At which pressure does the density of YTaO4 (P-4m2) come to 8.184 g/cm³, within 0.020 g/cm³? Calculations with AM05 in SIESTA 5.4.2 answer this. Results are available for 0, 3, 6 and 12 GPa, and nowhere in between.

A first calculation at 3 GPa yields 8.313 g/cm³.

So far the result is too high, and pressure raises the density. This points to 0 GPa as the next setting. It gives 8.176 g/cm³.

With the target of 8.184 g/cm³ met within the tolerance, the search ends.

Interpolated between the runs, 0.18 GPa is roughly where exactly 8.184 g/cm³ would be reached.